# Picking a candidate from crystals of space group P3m1 by longitudinal speed of sound

Which of these 13 crystals of space group P3m1 has a longitudinal speed of sound of 2.82 km/s, to within 0.20 km/s? We find out by calculating candidates one after another with MACE-MPA-0 in MACE. Earlier calculations give the following mean nearest-neighbour distance for each candidate.

\begin{tabular}{lr}
\hline
candidate & mean nearest-neighbour distance (Å) \\
\hline
InNi2AuSb & 2.615 \\
CuAg2Bi & 2.782 \\
Al3GaPN3 & 1.982 \\
EuSnN2 & 2.156 \\
CoNiIrSi6 & 2.337 \\
Co3Ag2Ru & 2.540 \\
ZnHgSe2 & 2.550 \\
CoNi3PtGe & 2.402 \\
Mg4SiGeO8 & 1.824 \\
ScAlGaN3 & 2.125 \\
Zn3HgSeS3 & 2.405 \\
ZrTaAlC & 2.393 \\
GaB2P3 & 2.056 \\
\hline
\end{tabular}

For crystals of space group P3m1, earlier results point to a trend: as the mean nearest-neighbour distance goes up, the longitudinal speed of sound mostly goes down. So a larger mean nearest-neighbour distance suggests a lower longitudinal speed of sound, and we pick accordingly.

Our first run is on CoNiIrSi6, which gives 6.09 km/s. That is too high, so we move to a crystal with a larger mean nearest-neighbour distance: CuAg2Bi, at 2.782 Å. It gives 2.70 km/s. This crystal fits the requirement, which wraps up the search after two runs.